Adjustment of shear strain between [001] and [010] to reach a set mean nearest-neighbour distance for Ta4NbCr3C4 (Pm)

This search determined the shear strain between [001] and [010] at which the mean nearest-neighbour distance of Ta4NbCr3C4 (Pm) equalled 2.0665 Å within 0.0007 Å, using PET-OMat-S in UPET. The runs were restricted to the following settings: 0, +1.8, +3.6 and +5.4 %.

Starting at 0 %, the calculation returned 2.0699 Å. At the outermost setting, the first run had returned a value above the target. The search continued on the one remaining side with +3.6 %, which gave 2.0620 Å. The straight line through the two most recent results crossed the target near +1.5 %. At +1.8 %, the nearest available setting, the result was 2.0667 Å. This lay within the tolerance, and no further settings were tried.